**Search of silicon vacancies in crystals that contain silicon for a wanted defect formation energy**

The question is which of 9 silicon vacancies in crystals that contain silicon has a defect formation energy of 1.761 eV, within 0.100 eV. The defect formation energy is calculated with PBEsol in the unnamed plane-wave code, one candidate at a time. Here is the outward shift of the neighbours for each candidate, taken from earlier calculations:

```
candidate    crystal structure                                                                 defect  mean outward shift of neighbours (Å)
Si2Te                        –            Si vacancy (next to 2 Si and 2 Te), sheet, cell of 23 atoms                                −0.361
CoNiPtSi3                  R3m       Si vacancy (next to 1 Co, 3 Ni, 3 Pt and 3 Si), cell of 23 atoms                                 0.000
CoNiSi2                 Pmc2_1             Si vacancy (next to 4 Co, 2 Ni and 2 Si), cell of 31 atoms                                 0.002
TaSi2                   P6_222                                           Si vacancy, cell of 26 atoms                                −0.033
Ti2SiGe                   P2/m  Si vacancy, +1.5% biaxial strain in the (001) plane, cell of 23 atoms                                −0.014
TiWSi3C5                  P3m1                             Si vacancy (site 3 of 3), cell of 39 atoms                                 0.188
HfReSi                   P-62m                             Si vacancy (9-fold site), cell of 26 atoms                                −0.013
Hf2Ni2Si3                 Cmcm                             Si vacancy (6-fold site), cell of 27 atoms                                −0.010
La2CuIr4Si3              P-4m2                             Si vacancy (5-fold site), cell of 29 atoms                                 0.071
```

The choice is guided by a trend seen in earlier results for silicon vacancies in crystals that contain silicon: a larger outward shift of the neighbours mostly goes with a higher defect formation energy.

A first run on the Si vacancy in La2CuIr4Si3 yields 3.965 eV. Since the result is above the target, I picked the Si vacancy in Ti2SiGe, with a smaller outward shift of the neighbours of −0.014 Å, and got 2.329 eV. The last two results, joined by a straight line, reach the target at an outward shift of the neighbours of about −0.044 Å. So next is the Si vacancy in TaSi2, with −0.033 Å, giving 1.653 eV. After three runs, I have to report no hit. The guiding rule, together with what the runs gave, puts the outward shift of the neighbours of the wanted crystal between −0.033 Å and −0.014 Å, with 1.761 eV as the aim. No candidate left untried falls there. Nearest was the Si vacancy in TaSi2, with 1.653 eV.